The target is a volume per atom of 11.22 Å³ for Ti3NbO8 (C2/m), to within 0.02 Å³. The setting varied is biaxial strain in the (001) plane, and each run uses PET-OMat-S in UPET. Runs exist for -2.4, -1.2, 0, +1.2 and +2.4 % only.

At 0 %, the starting point, the result is 11.13 Å³.

So far the result is too low, and stretching a crystal usually gives it more volume. The search therefore moves to +1.2 %, which gives 11.22 Å³.

Here the result is close enough to 11.22 Å³ to fall within the tolerance, which ends the search.